Screening crystals of space group I4/mmm by maximum zone-centre phonon frequency without LO shift

The question is which of the 11 crystals of space group I4/mmm reaches a maximum zone-centre phonon frequency without LO shift of 808.16 cm⁻¹ within 30.00 cm⁻¹. Each candidate gets its own calculation with MACE-MPA-0 in MACE.

The table below gives the volume per atom of each candidate, taken from earlier calculations.

| candidate | volume per atom (Å³) |
|---|---|
| Y2MgO4 | 12.3 |
| Pd8Mo | 15.4 |
| PdPt3 | 15.5 |
| NaGa4 | 21.0 |
| Pb4As2O | 26.5 |
| Ba2HfTe4 | 38.6 |
| Al2CoRu | 12.7 |
| Cs5Sr2As3 | 42.3 |
| Pb3SeO2 | 22.7 |
| Sc4Sb2O | 20.0 |
| LuC2 | 12.7 |

The candidates are crystals of space group I4/mmm. In earlier results for such crystals, a larger volume per atom mostly went with a lower maximum zone-centre phonon frequency without LO shift. This rule guides the search.

The first calculation, for Pb3SeO2, gives 263.52 cm⁻¹. The value is too low. So the next pick is Y2MgO4, whose volume per atom is smaller, at 12.3 Å³. It gives 808.01 cm⁻¹. This crystal meets the target of 808.16 cm⁻¹. The search stops here.